We want to know at what biaxial strain in the (110) plane the volume per atom of CdSe (zinc blende) comes to 28.09 Å³, give or take 0.04 Å³. To find out, we run bond-order in LAMMPS. The available settings are 0, +0.8, +1.6 and +2.4 %. Nothing in between can be computed.

Starting at 0 %, we obtain 27.60 Å³. We know that stretching a crystal usually gives it more volume. With the current value too low, that points towards +0.8 %, and the run there gives 27.85 Å³. Drawing a straight line through the last two results, the target lies near +1.57 %. The nearest available setting, +1.6 %, gives 28.11 Å³. The result lies within the tolerance, which completes the search.